## Search for a given band gap among crystals that contain arsenic

Calculations with r2SCAN+D3(BJ)-ATM in the unnamed code, done one candidate at a time, are used to find which of 12 crystals that contain arsenic has a band gap of 0.730 eV within 0.070 eV. Structural relaxation preceded these calculations and was done with PBE. Below, the candidates appear with their mean atomic mass, which is known in advance.

```
candidate            mean atomic mass (u)
Sr3BAsO3 (P6_3/mmc)                 49.57
Al5GaAs6 (P31m)                     54.51
Ba3BAsO3 (P6_3/mmc)                 68.21
Cs6InAs3 (P2_1/m)                  113.70
AgAsO3 (C2/c)                       46.16
Al2Ga3AsP4 (R3m)                    46.20
Ca3BAsO3 (P6_3/mmc)                 31.75
Cs7K5In2As6 (Pm)                    90.25
In2SbAs (P-4m2)                    106.58
Ga3As2P (Imm2)                      65.00
Ag3AuAs4O12 (C2)                    50.61
AgAu3As4O12 (C2)                    59.52
```

Within crystals that contain arsenic, earlier results link a higher mean atomic mass to a smaller band gap in most cases, which guides the choice of candidates.

A first calculation, for Ag3AuAs4O12, yields 1.421 eV. With the result too high, Ba3BAsO3 is chosen for its higher mean atomic mass of 68.21 u. It returns 1.842 eV. Ba3BAsO3 does not follow the rule of thumb: its result lies further from the target. The mean atomic mass is only part of the picture. Since the result exceeds the target, In2SbAs follows, its mean atomic mass being higher at 106.58 u. The result is 0.000 eV. The last two points, taken on a straight line, suggest a mean atomic mass of about 91.37 u. The best remaining match is Cs7K5In2As6, with 90.25 u, and its result is 0.759 eV. This crystal matches the target of 0.730 eV and is the one that was looked for. The search ends after four runs.